The aim is to identify which of 9 crystals that contain caesium has a maximum zone-centre phonon frequency without LO shift of 230 cm⁻¹, within 10 cm⁻¹. The maximum zone-centre phonon frequency without LO shift is calculated for one candidate at a time with r2SCAN in the unnamed plane-wave code.

For each candidate, the volume per atom has been obtained in earlier calculations. These values are listed here.

| candidate | volume per atom (Å³) |
|---|---|
| CsCd4P3 (R-3m) | 26.3 |
| CsSnBr3 (Pnma) | 37.4 |
| CsCdF3 (cubic perovskite) | 17.9 |
| Cs4TiGeCl12 (R-3m) | 30.7 |
| CsYO2 (P6_3/mmc) | 20.6 |
| Cs2SnF6 (Fm-3m) | 21.4 |
| Cs2GeF6 (Fm-3m) | 20.1 |
| Cs2PtBr6 (Fm-3m) | 35.0 |
| Cs2SiF6 (Fm-3m) | 19.5 |

The choice of candidates is guided by earlier results for crystals that contain caesium, in which a larger volume per atom mostly goes with a lower maximum zone-centre phonon frequency without LO shift.

Starting with CsCd4P3, a value of 274 cm⁻¹ was obtained. As the last result is too high, Cs4TiGeCl12, with a larger volume per atom (30.7 Å³), was calculated next and gave 355 cm⁻¹. The value obtained for Cs4TiGeCl12 runs counter to the rule of thumb, indicating that the volume per atom is not all that matters. The search is therefore continued. To bring the value down, the search moved to a larger volume per atom: Cs2PtBr6, with 35.0 Å³, gave 225 cm⁻¹. This is within the tolerance of the target, so this crystal is the one sought, and the search was ended after three runs.